# Tuning the mean nearest-neighbour distance of HfSe2 (P2_1/c) by thickness of a film with (001) faces

The question addressed is which thickness of a film with (001) faces brings the mean nearest-neighbour distance of HfSe2 (P2_1/c) to 2.5545 Å, within 0.0030 Å. Answers are obtained from PBEsol calculations carried out in the unnamed plane-wave code. Within this study, a crystal can be evaluated at 6.5, 9.7, 12.9 and 16.2 Å only.

Starting at 6.5 Å, one obtains 2.5267 Å. The first run lay at the limit of the available settings, and its value is too low. Of the settings left, 12.9 Å is taken next. The result is 2.5782 Å. The results at 6.5 Å and 12.9 Å enclose the target. The intermediate setting 9.7 Å is therefore tried, with the result 2.5533 Å. This value satisfies the tolerance, and the search therefore ends.